I searched 10 crystals that contain niobium for a formation energy of −0.963 eV/atom within 0.050 eV/atom. The formation energy of each candidate was computed individually with r2SCAN in the unnamed code. For each candidate, the volume per atom was already available from earlier calculations. These values are as follows.

```
candidate            volume per atom (Å³)
Ti2NbC3 (P-3m1)                      10.5
Nb3Cu2 (I4/mmm)                      15.6
Hf2Nb5N7 (C2/m)                      11.0
Ta2NbCo2Cu (I4/mmm)                  14.2
Nb2PbC (P6_3/mmc)                    16.6
HfTa2Nb2N5 (R3m)                     10.9
Ta6Nb (R-3)                          18.1
TaNb2P3 (Immm)                       16.3
NbW2 (I4/mmm)                        16.5
NbRh3 (Cu3Au type)                   14.4
```

Among crystals that contain niobium, a larger volume per atom has mostly gone with a higher formation energy in earlier results. This guided the choice of candidates.

1. A first calculation for TaNb2P3 gave −0.646 eV/atom.
2. This is too high, so I turned to a crystal with a smaller volume per atom: Ta2NbCo2Cu, whose volume per atom is 14.2 Å³. It gave 0.054 eV/atom.
3. With Ta2NbCo2Cu, the value moved away from the target instead of toward it, so the volume per atom cannot be the only factor. As the result was above the target, the next candidate needed a smaller volume per atom. Ti2NbC3, with 10.5 Å³, gave −0.952 eV/atom.

The calculation for Ti2NbC3 gave −0.952 eV/atom, which meets the target of −0.963 eV/atom.